We have 9 crystals of space group Fm-3m that contain oxygen and want the one whose bulk modulus is 130.8 GPa, give or take 2.0 GPa. Each candidate is calculated separately with MACE-MPA-0 in MACE. Here are the formation energies of the candidates, taken from calculations done before:

| candidate | formation energy (eV/atom) |
|---|---|
| K2TaBiO6 | -2.03 |
| K2TaAsO6 | -2.10 |
| Ba2TiPbO6 | -2.52 |
| K2TaSbO6 | -2.26 |
| Sr2ZnTeO6 | -2.16 |
| Ba2NbBiO6 | -2.57 |
| Ba2ZrRuO6 | -2.66 |
| Ba2TiSiO6 | -2.96 |
| Ba2HfTiO6 | -3.37 |

Among crystals of space group Fm-3m that contain oxygen, a higher formation energy has mostly gone together with a lower bulk modulus in earlier results, and we can use that to pick candidates.

The first candidate is Ba2ZrRuO6, and its bulk modulus comes out at 162.0 GPa.

We are above the target, so I chose K2TaBiO6, which has a higher formation energy (-2.03 eV/atom). The calculation gives 120.8 GPa.

The linear estimate through the last two runs is a formation energy near -2.18 eV/atom. The best match left is Sr2ZnTeO6, with -2.16 eV/atom, giving 120.1 GPa.

So Sr2ZnTeO6 didn't follow the trend. Its result is further off, and the formation energy is evidently not all that counts. We are below the target, so I chose Ba2TiPbO6, which has a lower formation energy (-2.52 eV/atom). The calculation gives 130.9 GPa.

So this crystal is the one, found after four runs.